Among 12 crystals of four elements, the aim is one with an effective electron mass of 0.521 mₑ, give or take 0.070 mₑ. The effective electron mass is calculated with TPSS in VASP for one candidate after another. The atoms sit where a prior relaxation with PBEsol placed them.

Each candidate's band gap has been calculated before, and the values are listed below.

```
candidate,band gap (eV)
Sc2TaNbO8 (P2),3.80
TaNbAg2O6 (R3),1.66
BaV2Ni2O8 (R-3),1.43
HgPbSeS (P3m1),0.49
Li2TaPO6 (R3),3.84
Li2TaSbO6 (R3),3.30
BaSrTi2O6 (Pm),2.03
GaB3P2N2 (P3m1),0.60
Cd10Te8SeS (Pm),0.60
Lu2AlBiO6 (I4/m),1.20
Na2TaNbO6 (R3),2.74
GaB2Sb2As (Imm2),0.34
```

Earlier results for crystals of four elements show that those with a larger band gap mostly have a larger effective electron mass as well, which helps guide the choice. Starting with Li2TaSbO6, the calculation gives 0.699 mₑ. Too high, then. Next is Na2TaNbO6, whose band gap of 2.74 eV is smaller, and it yields 0.615 mₑ. The last two points suggest, along a straight line, a band gap near 2.11 eV. Among those left, BaSrTi2O6 is closest at 2.03 eV, and its result is 0.646 mₑ. The result for BaSrTi2O6 moved away from the target, against the rule of thumb, so band gap is not all that counts. The search goes on. Since the value is above the target, TaNbAg2O6 follows, its band gap of 1.66 eV being smaller. It returns 0.595 mₑ. A linear estimate aims at a band gap of about 1.12 eV, and Lu2AlBiO6, at 1.20 eV, is the nearest candidate remaining. It gives 0.485 mₑ. This crystal fits, and the search ends here.